Films that contain sulfur and their electron affinities: finding the one we needed

The question was which of 11 films that contain sulfur had an electron affinity of 4.53 eV, within 0.09 eV. We calculated the electron affinity one candidate at a time, with PBEsol in Quantum ESPRESSO 7.5. Earlier calculations had already given us the band gap of all the candidates. They are listed here.

\begin{tabular}{lrrr}
\hline
candidate & crystal structure & film & band gap (eV) \\
\hline
Zn4TeS3(11-20) & P3m1 & 9.8 Å & 1.678 \\
CaMgS2(11-20) & R-3m & 3.8 Å & 2.648 \\
AlGa2InS6(010) & Cm & 3.7 Å & 1.421 \\
Mg3ZnS4(11-20) & R-3m & 9.1 Å & 1.279 \\
ZnBe3Se2S2(11-20) & R3m & 7.2 Å & 2.462 \\
MgHg2SeS2(100) & I-4m2 & 8.4 Å & 1.008 \\
Pb6SeS5(10-10) & P-3m1 & 3.6 Å & 0.831 \\
In2CuPS2(100) & I-4m2 & 8.0 Å & 0.327 \\
MgS(110) & rock salt & 7.3 Å & 1.806 \\
Hg2SeS(110) & Pmc2\_1 & 11.0 Å & 0.402 \\
BaS2(010) & C2/c & 7.0 Å & 1.179 \\
\hline
\end{tabular}

Earlier results for films that contain sulfur showed that those with a larger band gap mostly had a smaller electron affinity. We used that to guide the choice.

1. The first candidate was ZnBe3Se2S2(11-20), and its electron affinity came out as 3.50 eV.
2. The value was too low. Next came Zn4TeS3(11-20), a crystal with a smaller band gap (1.678 eV), and it gave 3.61 eV.
3. That was too low, so the next crystal had a smaller band gap. It was Pb6SeS5(10-10), with 0.831 eV, and it gave 3.71 eV.
4. To bring the value up, the next pick had a smaller band gap. It was In2CuPS2(100), whose band gap was 0.327 eV, and the result was 4.52 eV.

So this crystal was the one, and the search ended.